The pressure at which Al3In3Sb3As2P (Cm) reaches a target density

The question here is which pressure gives Al3In3Sb3As2P (Cm) a density of 4.99 g/cm³, within 0.01 g/cm³. We calculate the density with PBEsol, using VASP. Our runs are limited to the settings 0, 0.5, 1, 1.5 and 2 GPa.

The first run, at 0 GPa, gives 4.83 g/cm³. The current value is too low, and pressure raises the density. The next setting is therefore 0.5 GPa. It returns 4.87 g/cm³. A straight line through the last two runs reaches the target at about 2.00 GPa. The nearest available setting is 2 GPa, which gives 4.99 g/cm³. This meets the target of 4.99 g/cm³ within the tolerance, and the search finishes after three runs.